Question: at which share of Bi replaced by P does the mean nearest-neighbour distance of Ca4BiSbO (I4mm) reach 2.6298 Å, within 0.0060 Å? Calculations with PBEsol in Quantum ESPRESSO 7.5 answer it. Runs are possible only at 0, 33.3, 66.7 and 100 %.

The first run, at 66.7 %, gives 2.5947 Å. The value is too low. To learn which way it moves, we run at 0 % as well and obtain 2.6848 Å. The linear estimate from the last two runs is about 41 %. We run at 33.3 %, the closest available setting, and get 2.6306 Å. This lies within the tolerance, so the search ends after three runs.

In order of execution, the runs are as follows.

```
share replaced (%)	mean nearest-neighbour distance (Å)
66.7	2.5947
0	2.6848
33.3	2.6306
```